# Finding the strain along [110] under uniaxial stress that gives AlSb (zinc blende) a set mean nearest-neighbour distance

The mean nearest-neighbour distance of AlSb (zinc blende) depends on the strain along [110] under uniaxial stress. We look for the setting that gives 2.659 Å, within 0.001 Å. Each run uses revPBE+D3 in SIESTA 5.4.2. We can run the calculation only at -3, -1.5, 0, +1.5 and +3 %.

We start at 0 %. The result is 2.682 Å. Our current result is too high. Because stretching a crystal usually moves its atoms apart, we choose -1.5 % next. That run gives 2.671 Å. The last two runs give a linear estimate of about -3.1 %. We choose -3 %, the closest setting, and find 2.660 Å. This lies within the tolerance of the target, so the search ends.

Here are all the runs in order.

\begin{tabular}{lr}
\hline
strain (\%) & mean nearest-neighbour distance (Å) \\
\hline
0 & 2.682 \\
-1.5 & 2.671 \\
-3 & 2.660 \\
\hline
\end{tabular}